Finding the pressure at which Hf2TeSe2S (P3m1) reaches a target mean nearest-neighbour distance

At which pressure does the mean nearest-neighbour distance of Hf2TeSe2S (P3m1) reach 2.6540 Å, within 0.0007 Å? Calculations with PBE+D3(BJ) in GPAW answer this. Runs can only be done at 0, 0.5, 1, 1.5 and 2 GPa. Nothing in between is available.

A first run at 0 GPa gives a value of 2.6581 Å. So far the result is too high. It is known that pressure usually brings the atoms closer together. This points to 0.5 GPa as the next setting, and it gives 2.6544 Å. This meets the tolerance, which ends the search after two runs.